Search over pressure for a target mean nearest-neighbour distance of H2C6S2I2O (P-1)

Target: a mean nearest-neighbour distance of 1.4343 Å (within 0.0004 Å) for H2C6S2I2O (P-1). The pressure is varied and each setting is calculated with rVV10 in the unnamed plane-wave code. The answer is limited to the computed settings, which are 0, 2, 4 and 8 GPa.

First run: 0 GPa, giving 1.4387 Å. So far the value is too high. It is known that pressure usually brings the atoms closer together. Accordingly 4 GPa is tried next and yields 1.4346 Å. This is within the tolerance of the target, and the search ends after two runs.